Finding the biaxial strain in the (11-20) plane that sets the mean nearest-neighbour distance of TiTaSi2C4 (P3m1)

For TiTaSi2C4 (P3m1) we seek the biaxial strain in the (11-20) plane that brings its mean nearest-neighbour distance to 1.9559 Å, allowing a tolerance of 0.0020 Å. The calculations are run with PET-OMAD-S in UPET. Only the settings -1.6, -0.8, 0, +0.8 and +1.6 % can be computed. Intermediate values are not available.

At -0.8 % the calculation gives 1.9324 Å. As the current value is too low and stretching a crystal usually moves its atoms apart, the search moves to +0.8 %. This gives 1.9488 Å. Drawing a straight line through the two most recent results, we expect the target near +1.49 %. We therefore run at +1.6 %, the closest setting to hand, and obtain 1.9554 Å. So +1.6 % is the answer, since it gives 1.9554 Å. This took three runs.

All of the calculations discussed so far are summarised below, in the order in which they were made.

| strain (%) | mean nearest-neighbour distance (Å) |
|---|---|
| -0.8 | 1.9324 |
| 0.8 | 1.9488 |
| 1.6 | 1.9554 |